**The biaxial strain in the (001) plane at which HfTiAl4O10 (Amm2) attains a chosen effective hole mass**

Using VASP with PBEsol, we looked for the biaxial strain in the (001) plane at which HfTiAl4O10 (Amm2) attains an effective hole mass of 1.000 mₑ, accepting results within 0.009 mₑ. Runs are available at -2.4, -1.2, 0, +1.2 and +2.4 % and at no other settings.

The first run, at 0 %, gives 1.036 mₑ.

The value lies above the target. With only one point we cannot tell the direction, so we tried +1.2 % next and obtained 1.083 mₑ.

The linear estimate based on the last two runs is about −0.9 %. Running at −1.2 %, the nearest setting on offer, gives 0.994 mₑ.

That result lies within the tolerance, and no further runs were needed. The search took three runs in total.